# Target substitution energy within indium-doped crystals

This search goes through 9 indium-doped crystals looking for a substitution energy of 0.64 eV (tolerance 0.10 eV). Each candidate is calculated on its own, using PBEsol in GPAW. Each candidate's change in volume per atom is known from previous calculations and listed below.

```json
[
  {"candidate": "SiSnC", "crystal structure": "P3m1", "defect": "In-doped, cell of 24 atoms", "change in volume (%)": -0.221},
  {"candidate": "Ge2TeS", "crystal structure": "Cm", "defect": "In-doped, cell of 32 atoms", "change in volume (%)": 0.184},
  {"candidate": "SiGe3", "crystal structure": "R3m", "defect": "In-doped, cell of 28 atoms", "change in volume (%)": 1.483},
  {"candidate": "GaBi", "crystal structure": "zinc blende", "defect": "In-doped, cell of 32 atoms", "change in volume (%)": 1.095},
  {"candidate": "SiC", "crystal structure": "P6_3mc", "defect": "In-doped, +1% biaxial strain in the (0001) plane, cell of 32 atoms", "change in volume (%)": 1.566},
  {"candidate": "AlGa2As3", "crystal structure": "P6_3mc", "defect": "In-doped, cell of 36 atoms", "change in volume (%)": 1.120},
  {"candidate": "GeO2", "crystal structure": "P4_2/mnm", "defect": "In-doped, cell of 24 atoms", "change in volume (%)": 4.984},
  {"candidate": "Cu2ZnSnS4", "crystal structure": "I-42m", "defect": "In-doped, cell of 32 atoms", "change in volume (%)": -0.111},
  {"candidate": "Ga3AlAs4", "crystal structure": "Pmm2", "defect": "In-doped, cell of 32 atoms", "change in volume (%)": 1.261}
]
```

For indium-doped crystals, past results show change in volume per atom and substitution energy mostly rising together: a larger change in volume per atom, a higher substitution energy. That steers the search. Starting with In-doped Ga3AlAs4: 0.31 eV. Too low, so we chose In-doped SiC, with a larger change in volume per atom of 1.566 %. It gives 4.15 eV. Too high, so we chose In-doped SiGe3, with a smaller change in volume per atom of 1.483 %. It gives 0.80 eV. Wrapping up the search here. None of the candidates we haven't tried has a change in volume per atom between 1.261 % and 1.483 %, which is where the results so far and the guiding rule say the wanted crystal should be. In-doped SiGe3 came closest with 0.80 eV.